Search for the biaxial strain in the (001) plane that gives TiH2 (fluorite) a target Fermi velocity

For TiH2 (fluorite), the biaxial strain in the (001) plane is varied until the Fermi velocity equals 2.88 ×10⁵ m/s within 0.05 ×10⁵ m/s. All runs use LDA in VASP 6.6.1. Only the settings -4.5, -3, -1.5 and 0 % can be used for runs.

First, 0 % is tried, giving 1.96 ×10⁵ m/s.

An extreme setting was used first and produced a result below the target. Only one side of the range is left to search. -1.5 % gave 2.04 ×10⁵ m/s.

The step went the right way and fell short, so -3 % is tried next. It gives 2.50 ×10⁵ m/s.

A straight line through the last two runs reaches the target at about -4.2 %. The nearest available setting, -4.5 %, gives 2.91 ×10⁵ m/s.

This is close enough to the target. The search was completed in four runs.